Candidates: 10 crystals of space group I-4 that contain sulfur. The effective electron mass of each is calculated in turn with PBE in VASP 6.6.1 until one reaches 0.100 mₑ within 0.020 mₑ. For each candidate, band gap is already available from earlier calculations:

| candidate | band gap (eV) |
|---|---|
| Cu2HgSiS4 | 0.65 |
| GaCu2BS4 | 1.62 |
| InCuGeS4 | 1.11 |
| ZrZnCu2S4 | 1.08 |
| LiIn2CuS4 | 0.76 |
| MgZnCd2S4 | 1.76 |
| GaInCu2S4 | 0.32 |
| YPS4 | 1.81 |
| GaInAg2S4 | 0.62 |
| Zn4TeSe2S | 1.15 |

Among crystals of space group I-4 that contain sulfur, band gap and effective electron mass mostly rise together in earlier results: a larger band gap goes with a larger effective electron mass. The search uses this.

First run: LiIn2CuS4, giving 0.157 mₑ. Since the value exceeds the target, Cu2HgSiS4 is chosen next for its smaller band gap of 0.65 eV. Result: 0.136 mₑ. By a linear estimate from the last two results, the target lies at a band gap near 0.46 eV. GaInCu2S4, at 0.32 eV, is the closest remaining candidate and gives 0.072 mₑ. A straight line through the last two results places the target at a band gap of about 0.46 eV. Of the remaining candidates, GaInAg2S4 is nearest, at 0.62 eV, and gives 0.109 mₑ. The target of 0.100 mₑ is met by this crystal, and the search stops here.